The aim of this part of the work was to locate the thickness of a film with (001) faces for which the maximum atomic spin moment of CoPt (Pmma) equals 1.912 μB within a tolerance of 0.002 μB. The calculations were carried out with AM05 in SIESTA 5.4.2. The structures entering the calculations were taken from an earlier relaxation with PBEsol. Since runs are possible only at 4.6, 9.1, 13.7 and 18.2 Å, the answer is restricted to these values.

The search started from 4.6 Å, which gives a value of 1.994 μB.

With the first run at the edge of the range giving too high a value, the search could continue in one direction only, and the run at 13.7 Å then gave 1.919 μB.

Although the change went the right way, it was too small, and the next calculation was therefore made further on, at 18.2 Å. It yields 1.913 μB.

The result is thus within the tolerance, and the search concluded after three runs in total.